We want the pressure at which MgBe2N2 (P-3m1) has a c-axis lattice thermal conductivity at 300 K of 29.2 W/(m K), within 0.2 W/(m K). To find it, runs are made with PET-MAD-S 1.6 in UPET 0.3.1. Only the settings 0, 1.5, 3 and 4.5 GPa are available for calculation.

The search starts at 0 GPa. The result there is 25.8 W/(m K).

With the first run already at an end of the range and its value too low, there was just one direction left to go. Moving that way to 1.5 GPa gave 27.4 W/(m K).

From the last two runs, a linear estimate places the target near 3.2 GPa. The run at 3 GPa, the nearest available, yields 29.1 W/(m K).

This is within the tolerance of the target, and the search is complete.

Taken together, the runs form the table below, arranged in the order in which they were made.

| pressure (GPa) | c-axis lattice thermal conductivity at 300 K (W/(m K)) |
|---|---|
| 0 | 25.8 |
| 1.5 | 27.4 |
| 3 | 29.1 |